The aim is to find, among 10 crystals of space group I4/mmm that contain oxygen, a crystal with a density of 4.209 g/cm³, accepted within 0.100 g/cm³. Each candidate is calculated separately with optB88-vdW, using SIESTA. For all candidates, the mean atomic mass is available before the search begins. The values are as follows.

| candidate | mean atomic mass (u) |
|---|---|
| K2SrTa2O7 | 53.3 |
| Ta2O5 | 63.1 |
| CuO | 39.8 |
| La2CuO4 | 57.9 |
| SrO2 | 39.9 |
| CaO2 | 24.0 |
| CsO2 | 55.0 |
| Mg2ZnO3 | 27.0 |
| Ba2HfO4 | 73.9 |
| Bi2SeO2 | 105.8 |

The choice of candidates is guided by earlier results for crystals of space group I4/mmm that contain oxygen: there, a higher mean atomic mass mostly comes with a higher density.

The first crystal to be calculated is Ba2HfO4, and the result is 7.263 g/cm³.

The result is above the target. The search therefore moves to a crystal with a lower mean atomic mass, Mg2ZnO3 (27.0 u), which gives 4.588 g/cm³.

The last result exceeds the target, so CaO2 is calculated next, with a lower mean atomic mass of 24.0 u. It gives 3.230 g/cm³.

The search over three runs did not find the crystal it was looking for. Based on the guiding rule and the values obtained, its mean atomic mass should lie between 24.0 u and 27.0 u. No untried candidate falls in this window. The value closest to the aim was 4.588 g/cm³, for Mg2ZnO3.